We search 12 crystals of space group I-4 for a volume per atom of 28.6 Å³, within 0.8 Å³. One candidate is calculated at a time, with PET-OMat-S in UPET.

For all candidates, the mean atomic mass is known in advance:

| candidate | mean atomic mass (u) |
|---|---|
| ZrHfGe2O8 | 45.2 |
| Al4GaP5 | 33.3 |
| BaCaWMoO8 | 48.8 |
| HfSiGe2O8 | 40.0 |
| AlGaCu2S4 | 44.0 |
| In2HgTe4 | 134.4 |
| ZnCu2GeS4 | 49.2 |
| ZnGa2Se4 | 74.4 |
| In2HgS4 | 79.8 |
| In2HgSe4 | 106.6 |
| Be2SiGeAs4 | 52.3 |
| InAu2BS4 | 81.0 |

For crystals of space group I-4, earlier results link the two properties. Those with a higher mean atomic mass mostly have a larger volume per atom. The next candidate is chosen on this basis. First candidate: BaCaWMoO8. Result: 15.6 Å³. Below the target, so we move to a higher mean atomic mass. In2HgSe4 has 106.6 u and gives 30.6 Å³. This is too high. So a crystal with a lower mean atomic mass is next: InAu2BS4, with 81.0 u. It gives 20.3 Å³. The search ends without a match. Based on the results so far and the search rule, the wanted crystal should have a mean atomic mass between 81.0 u and 106.6 u. No untried candidate has a mean atomic mass in that range. The closest result was for In2HgSe4, with 30.6 Å³.